We look among 12 crystals of three elements for one whose minimum direct gap is 0.56 eV, to within 0.10 eV. Each candidate is calculated separately with MS2 in VASP 6.6.1.

Each candidate with its mean atomic mass, which we already have:

| candidate | structure | mean atomic mass (u) |
|---|---|---|
| HfSnO4 | I4_1/a | 60.20 |
| KNbO3 | R3m | 36.00 |
| Ag4Br3Cl | Pm-3m | 88.33 |
| TiSnO3 | Amm2 | 42.91 |
| CaMg2N2 | P-3m1 | 23.34 |
| CdPbS2 | P-4m2 | 95.93 |
| ScGaN2 | Pmmn | 35.67 |
| AlIn7As8 | Pmm2 | 89.38 |
| Ta2MoO8 | Cmm2 | 53.26 |
| NaAlO2 | R-3m | 20.49 |
| Tl3AsSe3 | R3m | 132.14 |
| HfSnO4 | Cmmm | 60.20 |

In earlier results for crystals of three elements, mean atomic mass and minimum direct gap mostly move in opposite directions: a higher mean atomic mass, a smaller minimum direct gap. That tells us where to look.

1. Ag4Br3Cl first. Its minimum direct gap is 3.10 eV.
2. The result is above the target, so we move to a higher mean atomic mass. Tl3AsSe3 has 132.14 u and gives 0.63 eV.

So this is the crystal we were looking for.